For TiSiO4 (R-3m) I look for the pressure that brings the band gap to 3.298 eV, give or take 0.005 eV, using PBE in VASP 6.6.1. My calculations are restricted to 0, 2, 4 and 8 GPa, so the answer has to come from those runs.

Run 1, at 2 GPa, gives 3.268 eV. This falls short of the target. I do not yet know the direction, so the second run is at 4 GPa. Result: 3.298 eV. This is close enough to 3.298 eV, and the search ends.